Selection of crystals that contain tungsten by density of states near the Fermi level

The aim was to find which of 12 crystals that contain tungsten had a density of states near the Fermi level of 0.552 states/eV per atom, within 0.020 states/eV per atom. The density of states near the Fermi level was calculated for one candidate at a time with r2SCAN in VASP.

The table below lists the mean nearest-neighbour distance of the candidates, taken from earlier calculations.

\begin{tabular}{lr}
\hline
candidate & mean nearest-neighbour distance (Å) \\
\hline
TiTa2W2C5 (I4/mmm) & 2.1535 \\
W4MoAs4C (P3m1) & 2.4619 \\
NiW3 (Cu3Au type) & 2.7330 \\
Hf2Ti2WN5 (Imm2) & 2.1668 \\
Ta3WSi2Ge2 (Pm) & 2.5909 \\
WMo3 (Cmmm) & 2.7331 \\
HfW2MoN4 (P-3m1) & 2.1975 \\
W3Mo2 (Fmmm) & 2.7359 \\
TaNbWMoN4 (Pmm2) & 2.1935 \\
WSiN2 (P3m1) & 1.8172 \\
ZrWSi2 (Pmmm) & 2.6303 \\
TiW (R3) & 2.5899 \\
\hline
\end{tabular}

The choice of the next candidate was guided by earlier results for crystals that contain tungsten: in these, a larger mean nearest-neighbour distance was mostly found together with a higher density of states near the Fermi level.

1. The search began with WSiN2, whose density of states near the Fermi level came out as 0.081 states/eV per atom.
2. This was too low, so a crystal with a larger mean nearest-neighbour distance came next: Ta3WSi2Ge2, with a mean nearest-neighbour distance of 2.5909 Å. It gave 0.409 states/eV per atom.
3. Being too low, this pointed to a crystal with a larger mean nearest-neighbour distance. The choice was WMo3, with 2.7331 Å, and it gave 0.541 states/eV per atom.

The search ended here, since this crystal was the one being looked for.